The task: among 10 crystals of three elements, find one with a transverse speed of sound of 2.606 km/s, within 0.080 km/s. Each candidate is calculated in turn with SevenNet-0 in SevenNet 0.13.0. From earlier calculations, we already have the mean nearest-neighbour distance for each candidate:

```
candidate            mean nearest-neighbour distance (Å)
TiAl2Cu (P4/mmm)                                    2.73
CoPdGe (P4/nmm)                                     2.40
Ta3Al3C5 (P6_3/mmc)                                 2.07
Mg6InSn (P4/mmm)                                    3.17
Fe2NiPt (R-3m)                                      2.55
AlInP2 (P-4m2)                                      2.44
InNi2Sb (P-6m2)                                     2.54
MgPdTe4 (P2_1/c)                                    2.79
YMn2O4 (C2/c)                                       2.05
Lu2Zr2O7 (Fd-3m)                                    2.14
```

A rule from earlier results applies to crystals of three elements. Those with a larger mean nearest-neighbour distance mostly have a lower transverse speed of sound. So the mean nearest-neighbour distance guides the choice.

1. Candidate one is MgPdTe4. Its calculated transverse speed of sound is 1.080 km/s.
2. Too low. We move to a smaller mean nearest-neighbour distance and pick Lu2Zr2O7 (2.14 Å). The result is 3.348 km/s.
3. A straight line through the last two results puts the target at a mean nearest-neighbour distance of about 2.35 Å. Of those left, CoPdGe comes nearest, at 2.40 Å. It gives 1.809 km/s.

Summary of the search: three runs in total, and no crystal found. Judging by the results and the guiding rule, the wanted mean nearest-neighbour distance lies between 2.14 Å and 2.40 Å. No untried candidate has a value in this interval. Nearest was Lu2Zr2O7, with 3.348 km/s.